**Pressure and the lattice parameter a of PbBi2Te4 (I-4m2)**

This search looked for the pressure that brought the lattice parameter a of PbBi2Te4 (I-4m2) to 6.385 Å, within 0.010 Å, using PBE calculations in VASP. Runs were possible only at 0, 1.5, 3 and 6 GPa.

The search began at 3 GPa, which gave 6.249 Å. The value so far was too low. Since pressure usually shortens the lattice parameters, the next run used 1.5 GPa, which gave 6.313 Å.

A linear estimate from the last two runs put the target at about -0.2 GPa, so the next run was at 0 GPa, the closest setting available. It gave 6.387 Å. Since this lay within the tolerance, the search was complete.